The aim is to find the pressure that gives FeNiPt2 (P4/mmm) a density of 15.565 g/cm³, to within 0.020 g/cm³. We run calculations with PBE in VASP to find it. The runs are limited to 0, 1.5, 3 and 4.5 GPa.

The first result, at 0 GPa, is 15.241 g/cm³.

It is known that pressure raises the density. The current value is too low, so the next setting was 3 GPa. This run gave 15.451 g/cm³.

The last two runs give a linear estimate of about 4.6 GPa. The nearest available setting is 4.5 GPa. It gives 15.552 g/cm³.

So the target of 15.565 g/cm³ is met within the tolerance. It took three runs.